Which of 11 films with (111) faces has a surface energy of 1.477 J/m², within 0.050 J/m²? We calculate the surface energy one candidate at a time with CHGNet 0.3.0 in the chgnet package.

From earlier calculations we already know the mean nearest-neighbour distance of every candidate. The table collects these values.

```
candidate	crystal structure	film	mean nearest-neighbour distance (Å)
Cu2O(111)	Pn-3m	7.5 Å	1.831
Ni(111)	fcc	12.0 Å	2.466
Ni3Pd(111)	Cu3Au type	4.2 Å	2.447
Fe(111)	bcc	9.8 Å	2.390
Au(111)	fcc	12.0 Å	2.894
Ir(111)	fcc	8.8 Å	2.680
Ni3Sn(111)	Cu3Au type	6.4 Å	2.548
Tb3Al(111)	Cu3Au type	5.5 Å	3.167
YSn3(111)	Cu3Au type	8.0 Å	3.244
K2S(111)	antifluorite	8.6 Å	3.251
Fe3Ni(111)	Cu3Au type	8.3 Å	2.513
```

For films with (111) faces, earlier results link a larger mean nearest-neighbour distance mostly to a lower surface energy. We pick candidates with this in mind. The search begins with YSn3(111) and obtains 0.354 J/m². We need a smaller mean nearest-neighbour distance and take Ni3Pd(111), with 2.447 Å. It returns 1.466 J/m². With this the target 1.477 J/m² is reached, and this crystal is our answer. The search uses two runs.